We are looking for an effective hole mass of 2.00 mₑ, within 0.09 mₑ, among 13 crystals of two elements. The effective hole mass is calculated for one crystal at a time, with HSE06+D3 in VASP 6.6.1. From earlier calculations we already know the minimum direct gap of every candidate:

<table>
<tr><th>candidate</th><th>minimum direct gap (eV)</th></tr>
<tr><td>GaSe (P-6m2)</td><td>1.909</td></tr>
<tr><td>CO2 (Cmce)</td><td>8.759</td></tr>
<tr><td>Te2C (P4_2/mnm)</td><td>2.354</td></tr>
<tr><td>HgF (I4/mmm)</td><td>3.671</td></tr>
<tr><td>GeI3 (R-3)</td><td>3.006</td></tr>
<tr><td>HgS (Pnma)</td><td>3.160</td></tr>
<tr><td>MoSe2 (R3m)</td><td>2.038</td></tr>
<tr><td>SiS2 (CdI2 type)</td><td>2.911</td></tr>
<tr><td>InS (R-3m)</td><td>1.726</td></tr>
<tr><td>HgS (P3_221)</td><td>2.614</td></tr>
<tr><td>SO2 (Aea2)</td><td>5.178</td></tr>
<tr><td>HgO (Pnma)</td><td>3.028</td></tr>
<tr><td>Te2C (Pnma)</td><td>1.843</td></tr>
</table>

Earlier results for crystals of two elements show that those with a larger minimum direct gap mostly have a larger effective hole mass. We use this to guide the choice. We start with Te2C (Pnma), which gives 0.74 mₑ. This is too low, so a crystal with a larger minimum direct gap is chosen next: SO2, with a minimum direct gap of 5.178 eV. It gives 2.06 mₑ. This crystal meets the target, and we have found it after two runs.